Crystals of 5 elements: crystal with a given volume per atom

We seek, among 9 crystals of 5 elements, one whose volume per atom is 13.317 Å³ within 0.300 Å³, calculating the volume per atom of one candidate at a time with r2SCAN in the unnamed code.

Already available for all candidates is the mean atomic mass:

```
candidate              mean atomic mass (u)
YNbSiGeO8 (I-4m2)                      34.2
HfTiGaCuO6 (R3)                        45.6
CsRbK2Nb4O12 (I4/mmm)                  43.0
Lu2Sc2Ga2InN7 (Imm2)                   56.6
AlIn5Sb4AsN (Pm)                       98.1
BaSrZrTiO6 (F-43m)                     46.0
La2HSeSF (P3m1)                        68.1
Cu3AgGe4P4S4 (R3m)                     52.6
Zr3HfSi4Se2S2 (I4mm)                   65.5
```

The choice is guided by earlier results for crystals of 5 elements, in which those with a higher mean atomic mass mostly also have a larger volume per atom.

Starting with AlIn5Sb4AsN, the volume per atom comes out as 29.147 Å³. Too high. Next candidate, lower in mean atomic mass: BaSrZrTiO6 (46.0 u), with 13.395 Å³. The target is 13.317 Å³, and this crystal meets it. Total: two runs.